Which of the crystals that contain zirconium has the required Debye temperature

This search goes through 8 crystals that contain zirconium one at a time, calculating the Debye temperature with HSE06 in VASP 6.6.1, until one reaches 546.7 K within 10.0 K. Known values of the mean atomic mass for the candidates are as follows.

| candidate | structure | mean atomic mass (u) |
|---|---|---|
| MgZrAlIr | F-43m | 83.68 |
| ZrHfSiGeO8 | I-4m2 | 41.54 |
| ZrIrSb | half-Heusler | 135.07 |
| Ba2ZrTiO6 | Fm-3m | 50.97 |
| ZrSiO4 | I4_1/amd | 30.55 |
| Zr2SiGeO8 | I-4m2 | 34.26 |
| ZrSiS4 | I4_1/amd | 41.26 |
| ZrSiGeSnO8 | I-4m2 | 36.55 |

The choice is guided by earlier results for crystals that contain zirconium: in these, a higher mean atomic mass usually comes with a lower Debye temperature.

1. The search starts with ZrSiS4, giving 442.2 K.
2. Too low. A lower mean atomic mass should help, so ZrSiO4 (30.55 u) comes next, giving 721.6 K.
3. A linear estimate from the last two points suggests a mean atomic mass near 37.25 u. The closest remaining candidate is ZrSiGeSnO8, at 36.55 u, giving 616.0 K.

The search ends without a match. Judging by the results so far and the rule that guided the search, the crystal sought should have a mean atomic mass between 36.55 u and 41.26 u, but none of the untried candidates falls within that range. The closest result was that of ZrSiGeSnO8, at 616.0 K.